This section determines the pressure at which the density of V2AlC (P6_3/mmc) reaches 4.85 g/cm³, within 0.01 g/cm³. The answer is obtained from PBE calculations in the unnamed code. The available runs are restricted to the settings -2, -1, 0, 0.3, 0.7, 1.5, 3, 5, 7.5 and 10 GPa.

At 0 GPa, the first run yields 4.87 g/cm³. As the current value is too high and pressure raises the density, the search moves to -2 GPa. The result there is 4.81 g/cm³. A straight line through the last two runs reaches the target at about -0.67 GPa. The nearest available setting is -1 GPa, which gives 4.84 g/cm³. With this result the target of 4.85 g/cm³ is met within the tolerance, and the search ends.